We want to find the pressure at which Y2O3 (Ia-3) has a mean nearest-neighbour distance of 2.20 Å, within 0.01 Å. The runs are done with PBEsol in VASP. Keep in mind that calculations are available only at 0, 4, 8 and 12 GPa, so the answer has to be one of these settings.

Starting at 0 GPa, we find 2.24 Å. So far the result is too high. Recall that pressure usually brings the atoms closer together. Following that, we try 4 GPa next and obtain 2.22 Å.

A linear estimate from the last two points puts the target near 8.0 GPa. We take the closest setting, 8 GPa, and obtain 2.20 Å. That is close enough to the target of 2.20 Å, and the search ends after three runs.